At what strain along [1-100] under uniaxial stress does the volume per atom of MoN2 (P6_3/mmc) reach 9.359 Å³, within 0.006 Å³? We answer this with LDA calculations in SIESTA. Only a fixed set of settings can be run: 0, +0.8, +1.6 and +2.4 %.

The first try is at 0 %, and it gives 9.228 Å³. With the value too low, we look to what we know: stretching a crystal usually gives it more volume. This points to +1.6 %, which gives 9.312 Å³.

A straight line through the last two points meets the target at roughly +2.50 %. So we try +2.4 % next. The result is 9.355 Å³. That falls within the tolerance. We are done after three runs.